This section determines, by PET-OMat-S calculations in UPET 0.3.1, the biaxial strain in the (0001) plane that brings the volume per atom of AlGaInN3 (P3m1) to 13.029 Å³ within 0.020 Å³. Calculations are available only at the following settings: 0, +0.75, +1.5 and +2.25 %.

Starting at 0 %, the result is 12.752 Å³.

Present result: too low. Relevant relation: stretching a crystal usually gives it more volume. Next setting: +1.5 %. Result at +1.5 %: 13.035 Å³. The tolerance is met, and no further runs are needed. The search took two runs.